This entry records a search over strain along [010] under uniaxial stress for SrSnO3 (Pnma). The target is a volume per atom of 13.847 Å³, within 0.009 Å³, and each run is a PBE calculation in VASP 6.6.1. The available runs cover -1, 0, +1 and +2 % and nothing in between.

My first calculation is at 0 %. It gives 13.786 Å³. At this point the value was too low, and it is known that stretching a crystal usually gives it more volume. Following that, I tried +1 %, which gave 13.848 Å³. This lies close enough to the target of 13.847 Å³, and I stopped after two runs.